There are 16 crystals that contain barium to choose from. We want one with a formation energy of −3.0242 eV/atom, give or take 0.1000 eV/atom. We calculate one candidate at a time with PBE in Quantum ESPRESSO 7.5.

Earlier calculations give the volume per atom for each candidate. They are listed in the table below.

```
candidate                  volume per atom (Å³)
KBaI3 (R-3)                               53.95
BaCu2As2 (C2/m)                           21.04
Ba2RuSnO6 (Fm-3m)                         13.93
BaZrS3 (Pnma)                             25.27
Ba3ZnP2O (P4/mmm)                         31.51
BaSrHf2O6 (P4_2/mcm)                      14.39
BaSr2Ti2SnO9 (P3m1)                       13.00
Ba3Cd2As4 (C2/m)                          30.57
BaHfCCl (R3m)                             20.90
BaSrTi2O6 (P4mm)                          12.86
Ba2CoNiSe4 (P4mm)                         24.52
BaCd2Sb2 (P-3m1)                          33.44
BaAlSi (P-6m2)                            27.87
BaMg3S4 (Pm-3m)                           23.10
BaRuO3 (cubic perovskite)                 13.31
Ba2ZrTaO6 (P4/mmm)                        14.58
```

Among crystals that contain barium, a larger volume per atom mostly goes with a higher formation energy. This is known from earlier results. It guided my choice. For BaAlSi, the first candidate, we get −0.3908 eV/atom. That value is too high. We move to a smaller volume per atom and take BaSrTi2O6, whose volume per atom is 12.86 Å³. The result is −3.1229 eV/atom. This is within the tolerance. So this crystal is the one, found after two runs.